For Mo3Se2S4 (single layer), the biaxial strain in its plane giving a mean nearest-neighbour distance of 2.4282 Å within 0.0007 Å is sought by calculation (r2SCAN, the unnamed code). Runs can be set up at -1, -0.5, 0, +0.5 and +1 %. Intermediate settings are not possible.

First run at 0 %: 2.4312 Å. Current value: too high. Since stretching a crystal usually moves its atoms apart, the next setting is -0.5 %. Result: 2.4279 Å. The target was 2.4282 Å, and this result is within tolerance. Done. The interpolated setting for exactly 2.4282 Å is about -0.455 %.